**Search over biaxial strain in the (11-20) plane for a chosen minimum direct gap of MgTe (wurtzite)**

This search sought the biaxial strain in the (11-20) plane giving MgTe (wurtzite) a minimum direct gap of 2.37 eV, within 0.01 eV. All runs used PBE with VASP 6.6.1. Runs were possible only at 0, +0.8, +1.6 and +2.4 %.

The search started at +2.4 %, which gave 2.09 eV. An initial value below the target, obtained at the limit of the range, left settings on only one side to try. Next was +1.6 %: 2.19 eV. The last two results, joined by a straight line, pointed to about +0.16 %. The nearest setting was 0 %, which gave 2.37 eV. The result fell inside the tolerance, so no further runs were made. The search took three runs.